**Share of Os replaced by Ru needed to reach a target bulk modulus for OsSi (CsCl type)**

For OsSi (CsCl type), runs with PET-OMAD-S in UPET search for the share of Os replaced by Ru that brings the bulk modulus to 250.0 GPa, within 2.0 GPa. Runs are possible only at 0, 25, 50, 75 and 100 %.

A first calculation at 75 % returns 257.5 GPa. Since the value is too high and a single run cannot tell the direction, 100 % is tried next, giving 249.6 GPa. This falls within the tolerance, so the search for 250.0 GPa ends with two runs. By interpolation, the setting for exactly 250.0 GPa is roughly 98.7 %.